### Finding a crystal with a chosen minimum direct gap among crystals that contain zinc

Among 13 crystals that contain zinc, we look for a minimum direct gap of 1.674 eV, within 0.070 eV. The minimum direct gap of each candidate is calculated in turn, with PBEsol in VASP 6.6.1.

For each candidate, the volume per atom is known from previous calculations. We list these values first.

| candidate | structure | volume per atom (Å³) |
|---|---|---|
| Mg3ZnS4 | C2/m | 17.0 |
| MgZn2CdSe4 | Amm2 | 26.1 |
| MgZn4SeS4 | R3m | 20.5 |
| Zn2Cd4Se3S3 | P3m1 | 24.5 |
| Mg4Zn3O7 | Cm | 9.5 |
| ZnCd3S4 | P-4m2 | 23.3 |
| Zn2HgSe2S | I-4m2 | 23.3 |
| MgZn3Se4 | I-42m | 23.3 |
| LiNbZnO4 | P4_122 | 11.0 |
| Zn3Se2S | P3m1 | 21.3 |
| MgZn2Te3 | I-4m2 | 29.7 |
| Zn3CdTe4 | P-4m2 | 29.4 |
| ZnS | P6_222 | 17.4 |

Earlier results for crystals that contain zinc suggest a trend: a larger volume per atom usually comes with a smaller minimum direct gap. The choice of candidates follows this trend. For Zn3CdTe4, our first candidate, the calculation gives 1.004 eV. That is too low, so we turn to a crystal with a smaller volume per atom: ZnCd3S4, with 23.3 Å³. It gives 1.157 eV. We fell short, so next comes ZnS, whose volume per atom of 17.4 Å³ is smaller. Its result is 1.703 eV. This crystal meets the target of 1.674 eV within the tolerance, so it is the one we were looking for. The search took three runs.